Question: which of 11 crystals that contain barium reaches an effective hole mass of 1.8 mₑ, within 0.1 mₑ? Candidates are taken one by one and calculated with PBE in VASP.

Earlier calculations give the following values of band gap for the candidates.

```
candidate	structure	band gap (eV)
BaLiScTeO6	F-43m	1.48
BaSr2Ti3O9	P3m1	2.26
BaMg2AsP	P4mm	1.12
Ba3Zn3AsPTeO14	P3	2.59
Ba2SrTi3O9	P3m1	2.42
Ba2TaPS6	R-3	0.60
Ba2ZnCdSe2O2	Pm	0.50
BaNbAsO6	P312	2.03
Ba2LaNbSe6	C2/m	0.43
Ba2LaNbS6	C2/m	0.78
BaCaTi2O6	Amm2	2.26
```

In previous results for crystals that contain barium, the effective hole mass is mostly larger when the band gap is larger. That trend guides which candidate to try.

For BaSr2Ti3O9, the first candidate, the result is 1.3 mₑ. That is below the target, so the next candidate has a larger band gap: Ba3Zn3AsPTeO14, at 2.59 eV. It gives 3.7 mₑ. That is above the target, so the next candidate has a smaller band gap: Ba2SrTi3O9, at 2.42 eV. It gives 1.4 mₑ. No crystal was found. Over three runs, the results narrowed the expected band gap to the range from 2.42 eV to 2.59 eV, and the rule used for the search points to the same range. None of the remaining candidates has a band gap there. Ba2SrTi3O9 came closest, with 1.4 mₑ.